### Searching among crystals of three elements for a prescribed volume per atom

Calculations with PBEsol in VASP are performed on one candidate at a time to find which of 12 crystals of three elements has a volume per atom of 24.01 Å³, within 0.50 Å³.

Each candidate's mean atomic mass, already known, is given in the table below.

| candidate | mean atomic mass (u) |
|---|---|
| InAu3Ge4 (P-3m1) | 124.53 |
| CuCrO2 (C2/m) | 36.88 |
| HgPd2Te3 (P-3m1) | 132.71 |
| AlCo2Pt (I4/mmm) | 84.98 |
| Ba2OsH6 (Fm-3m) | 52.33 |
| ZrNiP2 (P4/nmm) | 52.97 |
| Mo2Si3C5 (P3m1) | 33.62 |
| Al6CuIr (P-6m2) | 52.21 |
| CaHF (P4/nmm) | 20.03 |
| ScInPd2 (Heusler) | 93.15 |
| LaZn3Pt2 (P6/mmm) | 120.87 |
| MnCdSe2 (R3m) | 81.32 |

The choice of candidates was guided by earlier results for crystals of three elements, according to which those with a higher mean atomic mass mostly show a larger volume per atom. The search is begun with Mo2Si3C5, giving 11.26 Å³. This result is too low, so a crystal with a higher mean atomic mass is taken next: HgPd2Te3, with a mean atomic mass of 132.71 u. It gives 23.90 Å³. This crystal meets the target within the tolerance and is thus the one being looked for.